Here, 8 crystals of space group P2_1/c that contain fluorine are candidates, and the task is to find one whose band gap is 1.72 eV, within 0.20 eV. Band gap is calculated for each in turn with r2SCAN in VASP.

For the candidates, earlier calculations provide the mean nearest-neighbour distance listed here.

| candidate | mean nearest-neighbour distance (Å) |
|---|---|
| ScOF | 2.094 |
| Na3YF6 | 2.185 |
| Na2CuF4 | 2.016 |
| Na3ScF6 | 2.090 |
| Na3LuF6 | 2.164 |
| Li2CuF4 | 1.917 |
| K2CuF4 | 2.099 |
| Na3InF6 | 2.130 |

Guiding the choice here is a trend from earlier results for crystals of space group P2_1/c that contain fluorine, in which a larger mean nearest-neighbour distance mostly comes with a larger band gap.

Starting with Na3YF6, the band gap comes out as 7.59 eV. Too high. Next comes Na2CuF4, whose mean nearest-neighbour distance is smaller at 2.016 Å, and it gives 1.57 eV. This is within the tolerance of the target, so this crystal is the one sought.